This search asks which biaxial strain in the (100) plane gives Cu3PSe4 (Pmn2_1) a mean nearest-neighbour distance of 2.315 Å, to within 0.001 Å. Each step is a PET-OMAD-S calculation in UPET 0.3.1. We can compute the crystal only at -1, -0.5, 0, +0.5 and +1 %.

A first calculation at 0 % yields 2.312 Å. The value so far is too low. Since stretching a crystal usually moves its atoms apart, the next run moves to +0.5 %, which gives 2.316 Å. This one is within the tolerance, and the search finishes. Exactly 2.315 Å would come, by interpolation between the runs, at about +0.375 %.